Which of 12 crystals that contain magnesium reaches an elastic constant C11 of 127 GPa, within 8 GPa? Candidates are calculated one after another with MACE-MPA-0 in MACE.

Earlier calculations provide the following formation energies for the candidates.

\begin{tabular}{lrr}
\hline
candidate & structure & formation energy (eV/atom) \\
\hline
MgZn2CdTe4 & P3m1 & -0.5821 \\
MgPbS2 & P3m1 & -0.8572 \\
MgCuO2 & P-6m2 & -1.6792 \\
Mg4ZnSe5 & I4/m & -1.0767 \\
MgZn8CdO10 & P3m1 & -1.6346 \\
MgZnPb2Sb4 & I-4 & 0.0343 \\
MgRh2O4 & spinel & -1.3959 \\
MgSiO3 & R32 & -2.7470 \\
PrMgCd2 & Heusler & -0.3392 \\
MgZn2CdTe4 & P-4m2 & -0.5822 \\
LaMg2SbO6 & R-3 & -2.5699 \\
MgHfCu2S4 & P-3m1 & -0.7902 \\
\hline
\end{tabular}

Among crystals that contain magnesium, a higher formation energy has mostly gone with a lower elastic constant C11 in earlier results. The search uses this to choose candidates. MgSiO3 is calculated first and gives 356 GPa. The value is too high. MgZn2CdTe4 (P-4m2), whose formation energy is higher at -0.5822 eV/atom, gives 64 GPa. Estimating linearly, the target corresponds to a formation energy of about -1.0493 eV/atom. Mg4ZnSe5, at -1.0767 eV/atom, is run next and gives 114 GPa. A straight line through the last two results puts the target at a formation energy of about -1.2053 eV/atom. Closest among those left is MgRh2O4 (-1.3959 eV/atom), which gives 185 GPa. The search rule, applied to the data collected, narrows the required formation energy to between -1.3959 eV/atom and -1.0767 eV/atom. None of the candidates still untested lies inside these limits. Mg4ZnSe5 came closest, with 114 GPa. The search is therefore stopped without a crystal that meets the target of 127 GPa.